This search goes through 13 crystals that contain silver to find one with a product of resistivity and mean free path of 6.6 ×10⁻¹⁶ Ω m², within 0.1 ×10⁻¹⁶ Ω m². Candidates are calculated one by one with PBEsol, using VASP.

The table below lists the volume per atom for each candidate. These values come from earlier calculations.

```
candidate	structure	volume per atom (Å³)
Ag3Pt	Cu3Au type	16.08
NiCu2Ag	R-3m	12.55
AgSb	P3m1	21.78
Ag3Au	Cu3Au type	16.67
InCuAg2	I-4m2	16.42
LiAg3	Cu3Au type	15.92
InAgBi	Imm2	24.00
Al3CuAg	P3m1	16.00
Ag2Pt	CdI2 type	15.84
AgBi	P4/mmm	23.34
AlNiAg	I4mm	13.56
Ni3Ag	Cu3Au type	11.92
AgMo	Cmme	16.00
```

To decide which candidate to try, we use what is known about crystals that contain silver. Earlier results show that those with a larger volume per atom mostly have a larger product of resistivity and mean free path.

The first calculation is for InAgBi and gives 10.3 ×10⁻¹⁶ Ω m². The value exceeds the target, so a crystal with a smaller volume per atom comes next. For AlNiAg, with 13.56 Å³, the result is 8.8 ×10⁻¹⁶ Ω m². To lower the result, we choose a smaller volume per atom. The candidate Ni3Ag (11.92 Å³) gives 6.6 ×10⁻¹⁶ Ω m². This result is within the tolerance, so this is the crystal being sought.